The search looks among 11 crystals of space group P3m1 for one with a net spin moment per atom of 0.662 μB, within 0.020 μB. Candidates are calculated one by one with LDA in SIESTA. Earlier calculations provide the density of states near the Fermi level of all candidates. They are listed here.

```
candidate  DOS within 0.2 eV of the Fermi level (states/eV per atom)
AlCoCuIr                                                         0.9
VMoSeS3                                                          0.4
Co2RhRu                                                          1.1
VSnSe2S2                                                         0.4
CoCuAgIr                                                         1.0
CoNiCu2                                                          0.9
VSnSeS3                                                          0.5
YMoSe3                                                           0.6
MgCd2CoO4                                                        0.5
ReMoSeS3                                                         0.6
CaMn2AsP                                                         0.6
```

Earlier results for crystals of space group P3m1 show that those with a higher density of states near the Fermi level mostly have a larger net spin moment per atom. This trend guided the choice of candidates. First, VMoSeS3 is calculated: 0.099 μB. The result falls short of the target. CoCuAgIr, whose density of states near the Fermi level is higher at 1.0 states/eV per atom, follows and gives 0.453 μB. Since the value is below the target, Co2RhRu is chosen for its higher density of states near the Fermi level of 1.1 states/eV per atom. Its result is 0.670 μB. This is the crystal sought. The search took three runs.